The degree of spin polarisation near the Fermi level of crystals of space group I-42m: looking for a target value

Out of 13 crystals of space group I-42m, I looked for one with a degree of spin polarisation near the Fermi level of 103 %, within 4 %. Each candidate was calculated in turn using r2SCAN in VASP. The following table shows the volume per atom of each candidate, which was obtained in earlier calculations.

```
candidate,volume per atom (Å³)
SrCaRu2O6,11.810
MnCu2SnSe4,23.687
CoCu2PbSe4,23.330
CoCu2GeTe4,26.504
CoCu2GeSe4,21.330
Cu3BiO4,11.723
MnCu2SnTe4,29.375
CaRu2PbO6,11.956
BaCaRu2O6,12.281
RbV2BiO6,11.550
CoCu2SnSe4,22.632
RbV2SbO6,11.398
KLaRu2O6,12.136
```

For crystals of space group I-42m, earlier results suggest that a larger volume per atom usually goes with a lower degree of spin polarisation near the Fermi level. This trend helped to decide which candidate to try next. For the first candidate, CoCu2PbSe4, the degree of spin polarisation near the Fermi level is 22 %. The result falls short of the target, so RbV2SbO6 was chosen for its smaller volume per atom (11.398 Å³). It gives 100 %. This is close enough to 103 % to meet the tolerance, so this crystal is the one that was wanted.